To establish the share of In replaced by Al that gives GaIn3O6 (R3) a density of 5.70 g/cm³, within 0.10 g/cm³, a series of PBEsol calculations is run in Quantum ESPRESSO 7.5. Calculations are available only at 0, 33.3, 66.7 and 100 %.

Starting at 33.3 %, the calculation gives 6.61 g/cm³. The value is higher than the target. To establish which way to proceed, a second calculation is performed at 0 %, which yields 7.15 g/cm³. A straight line through the last two runs reaches the target at about 89 %. The nearest available setting lies at 100 %, where the result is 4.62 g/cm³. The last two results, joined by a straight line, point to about 57 %. The nearest available setting is used, at 66.7 %, and gives 5.73 g/cm³. With this result inside the tolerance, the search is complete after four runs.

For reference, all runs are collected in the table below in chronological order.

| share replaced (%) | density (g/cm³) |
|---|---|
| 33.3 | 6.61 |
| 0 | 7.15 |
| 100 | 4.62 |
| 66.7 | 5.73 |